Calculations with PBE in GPAW 26.7.0 are used to find the pressure that gives Tl (hcp) a volume per atom of 27.6 Å³, with a tolerance of 0.2 Å³. Runs are available at 0, 1.5, 3 and 4.5 GPa and at no intermediate or further settings.

The first calculation is done at 0 GPa and gives 31.1 Å³. It is known that pressure lowers the volume per atom. With the current value too high, this points to 1.5 GPa as the next setting. The run gave 29.6 Å³. Drawing a straight line through the last two points puts the target near 3.5 GPa. The run at 3 GPa, the nearest available setting, gives 28.5 Å³. A linear estimate based on the last two runs gives 4.2 GPa. This is rounded to the nearest available setting, 4.5 GPa, which gives 27.6 Å³. This is sufficiently close to the target of 27.6 Å³, so the search ends after four runs.